This report covers a search for the biaxial strain in the (0001) plane that gives Y2Ge2Te5 (P-3m1) an in-plane stress of 1.027 GPa within 0.100 GPa, based on rVV10 calculations in the unnamed plane-wave code. Runs can only be made at the following settings: -1.5, -0.75, +0.75 and +1.5 %.

The initial calculation is made at +0.75 % and returns 0.522 GPa. The result so far is too low, and more stretching needs more tensile stress. On that basis the search continues with +1.5 %, which returns 1.020 GPa. This is within tolerance of the target, and the search ends.